Finding the biaxial strain in the (10-10) plane that gives Ru7B3 (P6_3mc) a wanted in-plane stress

Here we search for the biaxial strain in the (10-10) plane that gives Ru7B3 (P6_3mc) an in-plane stress of 3.5 GPa, within 0.8 GPa, using PET-MAD-S 1.6 in UPET 0.3.1. Keep in mind that runs can be done at -2, -1, +1 and +2 % and nowhere in between.

We start at +2 % and get 7.6 GPa. Because more stretching needs more tensile stress, a value that is too high points to +1 %. That run gives 3.9 GPa. That meets the target: +1 % gives 3.9 GPa, after two runs.